# Finding a chosen elastic constant C44 among crystals of two elements

Goal: among 9 crystals of two elements, find one with an elastic constant C44 of 143.0 GPa (tolerance 5.0 GPa). Each candidate is calculated separately in SIESTA at the RPBE level.

Known mean nearest-neighbour distance values for the candidates, from earlier calculations:

| candidate | structure | mean nearest-neighbour distance (Å) |
|---|---|---|
| AlIr | CsCl type | 2.62 |
| ZrC | rock salt | 2.37 |
| MgTe | zinc blende | 2.86 |
| MgSi3 | P-6m2 | 2.68 |
| ZnSe | zinc blende | 2.52 |
| TiC | P6_3/mmc | 2.10 |
| ScAl | CsCl type | 2.95 |
| ScAg | CsCl type | 3.01 |
| HgTe | zinc blende | 2.88 |

For crystals of two elements, earlier results link a larger mean nearest-neighbour distance with a lower elastic constant C44 in most cases. Candidates are picked with this in mind. First candidate: MgSi3, with an elastic constant C44 of 20.5 GPa. To bring the value up, TiC is chosen (mean nearest-neighbour distance 2.10 Å, smaller). Result: 141.5 GPa. It meets the target of 143.0 GPa. This is the crystal sought.